## Which strain along [0001] under uniaxial stress gives RbSn2P3O12 (R-3) the wanted band gap

Search over the strain along [0001] under uniaxial stress for RbSn2P3O12 (R-3), target band gap 4.453 eV, tolerance 0.007 eV. Method r2SCAN, program VASP 6.6.1. Only the following settings are open for runs: -0.8, 0, +0.8 and +1.6 %.

First run at 0 %: 4.552 eV. With the value too high and only one run so far, the next run is at -0.8 %. It gives 4.590 eV. A straight line through the last two runs reaches the target at about +2.08 %. Nearest available setting +1.6 %: 4.456 eV. That meets the target 4.453 eV within tolerance. Search stopped after three runs.